## Reaching a chosen minimum direct gap in BaTiO3 (P4mm) by adjusting biaxial strain in the plane normal to [001]

Our aim is to tune the biaxial strain in the plane normal to [001] until the minimum direct gap of BaTiO3 (P4mm) equals 2.80 eV within 0.01 eV, with every step computed using r2SCAN in the unnamed plane-wave code. The calculations, however, can only be carried out at -4.36, -0.74, -0.56, 0, +2.06 and +4.12 %, and at no other settings.

We begin at 0 %, where the calculation yields 2.70 eV. The result is too low, but a single run leaves the direction open. A second calculation at -0.74 % gives 2.79 eV. Since this is within the tolerance, no further runs are needed, and the search ends after two runs.